We search 15 crystals that contain sulfur for a formation energy of -0.43 eV/atom, within 0.03 eV/atom. Each candidate is calculated in turn with PET-MAD-S 1.6 in UPET 0.3.1. The mean atomic mass of each candidate is already known. The table lists it.

```json
[
  {"candidate": "HfSn3S8 (R-3m)", "mean atomic mass (u)": 65.92},
  {"candidate": "IrAsS (Pmn2_1)", "mean atomic mass (u)": 99.73},
  {"candidate": "Cd8Te4Se3S (C2/m)", "mean atomic mass (u)": 104.92},
  {"candidate": "Cd2PbSeS2 (P3m1)", "mean atomic mass (u)": 95.85},
  {"candidate": "Al4SeS3 (Pm)", "mean atomic mass (u)": 35.38},
  {"candidate": "Y2Nb2SeSN4 (P-6m2)", "mean atomic mass (u)": 53.07},
  {"candidate": "MgZn2SeS2 (I-4m2)", "mean atomic mass (u)": 49.69},
  {"candidate": "In4Te3S (Cmmm)", "mean atomic mass (u)": 109.27},
  {"candidate": "Zn4SnS5 (I-4m2)", "mean atomic mass (u)": 54.05},
  {"candidate": "CaAlInTe2S2 (C2)", "mean atomic mass (u)": 71.60},
  {"candidate": "Cd3HgTe2S2 (P3m1)", "mean atomic mass (u)": 107.14},
  {"candidate": "MgCd2SeS2 (Imm2)", "mean atomic mass (u)": 65.37},
  {"candidate": "ZnS (NiAs type)", "mean atomic mass (u)": 48.72},
  {"candidate": "InCuSeS (P-4)", "mean atomic mass (u)": 72.35},
  {"candidate": "AlGaCu2SeS3 (P1)", "mean atomic mass (u)": 49.87}
]
```

Among crystals that contain sulfur, earlier results link a higher mean atomic mass to a higher formation energy in most cases. This guides the search.

1. For IrAsS, the first candidate, the formation energy is -0.68 eV/atom.
2. This lies below the target. We therefore try In4Te3S, whose mean atomic mass is higher, at 109.27 u. Its result is -0.43 eV/atom.

This crystal meets the target of -0.43 eV/atom. No more candidates need testing.